Among 10 crystals that contain magnesium, we want one whose band gap comes to 5.4 eV, within 0.1 eV. Calculations run one candidate at a time with LAK in VASP. All calculations start from structures relaxed with PBE.

Below is the mean atomic mass for all candidates, known before the search starts.

| candidate | structure | mean atomic mass (u) |
|---|---|---|
| MgSiO3 | C2/m | 20.1 |
| MgSnP2 | Ima2 | 51.2 |
| MgIrSb2 | R3m | 115.0 |
| MgCuPCl | Pmm2 | 38.6 |
| MgGeAs2 | I-42d | 61.7 |
| Mg3Zn2O5 | R-3m | 28.4 |
| MgPbO2 | P4/nmm | 65.9 |
| MgHgTeSe | R3m | 107.9 |
| MgHfZn3O6 | R3m | 45.0 |
| MgMn6Al2GaAs3 | P-6m2 | 54.0 |

For crystals that contain magnesium, earlier calculations suggest that the mean atomic mass and the band gap tend to move in opposite directions: a higher mean atomic mass mostly means a smaller band gap. That guides which candidate to try.

Our first calculation is for Mg3Zn2O5 and gives 3.1 eV.

Too low a value calls for a lower mean atomic mass. The candidate MgSiO3, with 20.1 u, is calculated next and gives 5.4 eV.

That meets the target: MgSiO3 gives 5.4 eV, close enough to 5.4 eV. This took two runs.